# Biaxial strain in the (001) plane needed for a chosen in-plane stress in W2Mo2TeSe7 (Pm)

Target: an in-plane stress of -4.8 GPa for W2Mo2TeSe7 (Pm), within 0.4 GPa. I vary the biaxial strain in the (001) plane and calculate with PBE+D3(BJ), using VASP. My choice is limited to -2, -1, +1 and +2 %.

I start at +2 %. It gives 4.0 GPa.
So far the result is too high. I know that more stretching needs more tensile stress. That points to -1 %, and there I got -2.2 GPa.
A straight line through the last two runs reaches the target at about -2.3 %. The nearest setting available is -2 %, which gives -4.6 GPa.
This result is within the tolerance, so no further runs are needed.